We require the strain along [010] under uniaxial stress that brings the mean nearest-neighbour distance of NaLiW2O4 (C2/m) to 2.110 Å (tolerance 0.001 Å). Runs were made with SIESTA at the PBEsol level. For this study, calculations are possible at 0, +1.5, +3 and +4.5 % and at no other setting.

The initial run was made at 0 % and gave 2.106 Å.

It is known that stretching a crystal usually moves its atoms apart. As the present value is too low, the next run uses +1.5 %, which returns 2.110 Å.

That lies within tolerance, and no further runs are needed.